# The shear modulus of crystals that contain tantalum and the search for a target value

We look among 14 crystals that contain tantalum for one with a shear modulus of 204.5 GPa, within 5.0 GPa. The shear modulus is calculated with PET-MAD-S 1.6 in UPET 0.3.1, one candidate after another. Earlier calculations provide the formation energy of every candidate. These values are collected in the following table.

<table>
<tr><th>candidate</th><th>structure</th><th>formation energy (eV/atom)</th></tr>
<tr><td>TaW2Mo2</td><td>Cm</td><td>−0.0756</td></tr>
<tr><td>Zr2Ta3NbSn2</td><td>Pm</td><td>−0.1835</td></tr>
<tr><td>Hf2Ta2NbC5</td><td>Imm2</td><td>−0.9049</td></tr>
<tr><td>Ta4RuOs3</td><td>C2</td><td>−0.2768</td></tr>
<tr><td>TaNbSi4</td><td>P2</td><td>−0.4983</td></tr>
<tr><td>TaV2</td><td>cubic Laves</td><td>−0.1210</td></tr>
<tr><td>TaNbVCN2</td><td>Amm2</td><td>−0.9158</td></tr>
<tr><td>TaNbMo4</td><td>Cmmm</td><td>−0.1192</td></tr>
<tr><td>TaV2B6</td><td>R-3m</td><td>−0.7616</td></tr>
<tr><td>TaNb5P6</td><td>Imm2</td><td>−1.0942</td></tr>
<tr><td>TaAl6W</td><td>P4/mmm</td><td>−0.2938</td></tr>
<tr><td>ZrTaNb4N6</td><td>Cm</td><td>−1.4217</td></tr>
<tr><td>TaReSi4</td><td>C2/m</td><td>−0.3525</td></tr>
<tr><td>TaC</td><td>P6_3/mmc</td><td>−0.6249</td></tr>
</table>

Earlier results for crystals that contain tantalum show that those with a higher formation energy mostly have a lower shear modulus. We use this to guide the choice among the candidates.

We begin with TaNbSi4, whose shear modulus comes out at 140.4 GPa. To raise the value, the next candidate is TaNb5P6, with a lower formation energy, namely −1.0942 eV/atom. Its result is 99.2 GPa. For TaNb5P6 the value has moved the wrong way, although the formation energy suggested otherwise. This is a reminder that the formation energy is only a rough guide, and the search continues. We are below the target, so a crystal with a lower formation energy comes next. For ZrTaNb4N6, with −1.4217 eV/atom, the value is 205.7 GPa. With this value inside the tolerance, the search is complete after three runs, and this crystal is the one sought.